### Pressure needed to reach a target volume per atom in MnB (Pnma)

At which pressure does the volume per atom of MnB (Pnma) reach 7.992 Å³, within 0.006 Å³? This is answered here by calculations with PBEsol in VASP. The data set covers the settings 0, 1.5, 3 and 4.5 GPa and no others.

A first calculation at 1.5 GPa yields 8.037 Å³. Because pressure lowers the volume per atom, a result that is too high tells us which side to search on. The next run uses 3 GPa and gives 7.995 Å³. Since this lies within the tolerance, the search is finished.